The question is which of 11 crystals of space group Pmm2 has a Drude plasma energy of 1.708 eV, within 0.100 eV. The Drude plasma energy is calculated for one candidate at a time with r2SCAN in the unnamed code. Earlier calculations give the volume per atom of each candidate, as listed below.

| candidate | volume per atom (Å³) |
|---|---|
| TaWCN | 10.61 |
| AgPtW2 | 15.66 |
| AgIrWMo | 15.33 |
| AgAu3 | 17.50 |
| CuIrWMo | 14.29 |
| Au3Pd | 16.87 |
| NbWC2 | 10.97 |
| WMoSiN | 12.77 |
| Mo2SiC | 12.83 |
| VWSiC | 12.46 |
| AlCuRh2 | 13.23 |

Among crystals of space group Pmm2, a larger volume per atom has mostly gone with a higher Drude plasma energy in earlier results. The choice of candidates follows this trend. For AgIrWMo, the first candidate, the Drude plasma energy comes out as 4.815 eV. Too high. Next comes NbWC2, whose volume per atom is smaller, at 10.97 Å³, and its result is 4.984 eV. With NbWC2, the result moves away from the target, so the volume per atom cannot be all that matters. The search proceeds. With the result too high, TaWCN is chosen for its smaller volume per atom of 10.61 Å³. It yields 1.760 eV. This crystal is the one the search was looking for, found after three runs.